A target longitudinal speed of sound among crystals of two elements

There are 10 crystals of two elements to choose from. We want a longitudinal speed of sound of 4.65 km/s, with a tolerance of 0.10 km/s. UPET 0.3.1 computes one candidate at a time with PET-OMAD-S.

From earlier calculations we have the following mean nearest-neighbour distances.

| candidate | structure | mean nearest-neighbour distance (Å) |
|---|---|---|
| In2Rh | antifluorite | 2.7252 |
| PdSb2 | Pa-3 | 2.6762 |
| LaMg3 | Fm-3m | 3.2329 |
| Ge7C | C2/m | 2.1757 |
| V3Ir | Pm-3n | 2.4335 |
| Si3Ge | Fmm2 | 2.3593 |
| GaMo3 | Pm-3n | 2.5277 |
| TiCu | R-3m | 2.6565 |
| MoO3 | ReO3 type | 1.8955 |
| Bi4Se3 | R-3m | 2.9537 |

For crystals of two elements, mean nearest-neighbour distances and longitudinal speeds of sound mostly move in opposite directions in earlier results. So a larger mean nearest-neighbour distance points to a lower longitudinal speed of sound. The choice follows this rule.

1. In2Rh is calculated first. Its longitudinal speed of sound is 3.93 km/s.
2. The result lies below the target. So we move to a smaller mean nearest-neighbour distance. GaMo3, with 2.5277 Å, gives 6.27 km/s.
3. The linear estimate from the last two results is a mean nearest-neighbour distance of about 2.6644 Å. The closest remaining candidate is TiCu, with 2.6565 Å. Its result is 4.80 km/s.
4. A straight line through the last two results puts the target at a mean nearest-neighbour distance of about 2.6696 Å. Among those left, PdSb2 comes nearest, at 2.6762 Å. It gives 4.04 km/s.

Result: no crystal found. According to the rule that guided the search, the mean nearest-neighbour distance should fall between 2.6565 Å and 2.6762 Å. The untried candidates all lie outside this range. The nearest value came from TiCu, with 4.80 km/s. In total, four runs were made.